# Share of In replaced by Sc and the longitudinal speed of sound of InN (rock salt)

The task is to find the share of In replaced by Sc at which InN (rock salt) has a longitudinal speed of sound of 9.1 km/s, to within 0.3 km/s. Calculations with PET-MAD-S 1.6, run in UPET 0.3.1, are used for this. Only the settings 0, 25, 50, 75 and 100 % can be computed.

We begin at 75 %, which yields 8.5 km/s. The value is too low. To learn which way it moves, a second run is made at 50 %, and the result is 7.5 km/s.

From a linear estimate based on the last two runs, the target should be reached at roughly 90 %. The nearest available setting is 100 %, so the next run is made there. It gives 9.9 km/s. Neither 75 % nor 100 % gives a result within the tolerance, although these neighbouring settings bracket the target of 9.1 km/s. Of the two, 75 % is closer, with 8.5 km/s. Interpolating linearly between them gives about 86 % for the target.